Target: a work function of 3.197 eV for ZrMoN2 (P-6m2), within 0.010 eV. Variable: thickness of a film with (11-20) faces. Method: PBE in SIESTA 5.4.2. The available settings are restricted to 4.5, 6, 7.5 and 9 Å.

A first calculation at 7.5 Å gives 3.326 eV.

Above target. To find the direction, the next run is made at 6 Å, which gives 3.194 eV. With this result inside the tolerance of the target, the search is complete.